# Selecting from crystals that contain molybdenum a crystal with a chosen minimum direct gap

We now seek, among 12 crystals that contain molybdenum, a crystal with a minimum direct gap of 3.5 eV, allowing 0.1 eV. The minimum direct gap is obtained with HSEsol in VASP for one candidate after another. The structures used here are not relaxed with the present method but had been relaxed earlier with rev-vdW-DF2.

The following table lists the known mean atomic mass of every candidate.

```
candidate,structure,mean atomic mass (u)
W3MoTe2Se6,Pm,114.7
MoTeSe,P6_3mc,100.8
WMoTe3S,P3m1,115.8
WMo3O12,Pm,41.5
WMo3Te5Se3,P3m1,112.2
Mo2Te3Se,P2_1/m,108.9
WMoSe4,P-6m2,99.3
W3MoTe4Se4,P3m1,122.8
WMo3Te4Se4,Pm,108.2
Mo4Te6SeS,Pm,105.0
Mo4Te5SeS2,P3m1,97.1
WMoS4,P-6m2,68.0
```

The choice is guided by what earlier results show for crystals that contain molybdenum: a higher mean atomic mass usually comes with a smaller minimum direct gap.

The search starts with Mo2Te3Se. Its minimum direct gap is 1.3 eV.

Too low. Following the rule of thumb, we choose WMo3O12, whose mean atomic mass of 41.5 u is lower, and find 3.5 eV.

Since the result is within the tolerance, the search has found its crystal.